Locating the share of Ti replaced by In at which TiN (rock salt) attains a given lattice parameter a

Calculations with LDA in GPAW are used to locate the share of Ti replaced by In at which the lattice parameter a of TiN (rock salt) reaches 4.56 Å to within 0.01 Å. Runs are limited to 0, 25, 75 and 100 %, and no intermediate settings are available.

At 0 %, the starting point, the result is 4.18 Å. At the extreme setting used first, the value was too low. Settings on one side are therefore the only ones left, and 75 % was tried next. It gave 4.53 Å.

This step went the right way without reaching the target. Continuing in the same direction to 100 % gives 4.60 Å. The target of 4.56 Å falls between the results obtained for 75 % and 100 %, two adjacent settings, and both miss it by more than the tolerance. The search therefore ends with 75 % as the closest setting, at 4.53 Å. A straight line through the two results reaches the target near 86 %.